At what pressure does the volume per atom of BN (R3m) come to 8.026 Å³, within 0.040 Å³? To find out, calculations were run with LDA in GPAW. Calculations are available only at the settings 0, 1.5, 3 and 4.5 GPa.

Starting at 0 GPa, the calculation produces 8.598 Å³. It is established that pressure lowers the volume per atom. Since the value so far is too high, the search moved to 3 GPa, where the calculation gave 8.028 Å³. Since this value is within the tolerance of the target value, no further runs are needed.